### Finding the biaxial strain in the (11-20) plane that gives Nb2AlC (P6_3/mmc) the wanted volume per atom

For Nb2AlC (P6_3/mmc), I'm looking for the biaxial strain in the (11-20) plane that gives a volume per atom of 14.208 Å³ ± 0.030 Å³, using PBE in VASP 6.6.1. Calculations were possible at -3, -2, -1 and 0 %, and at no other settings.

Starting at -2 % gives 14.277 Å³.

The value so far is too high. Since stretching a crystal usually gives it more volume, the next run goes to -3 %, which gives 14.108 Å³. Between -3 % and -2 % there is no other setting, and the target of 14.208 Å³ sits between their results. Neither is within the tolerance. The nearer one is -2 %, giving 14.277 Å³. Drawing a straight line between the two gives about -2.4 % for the target.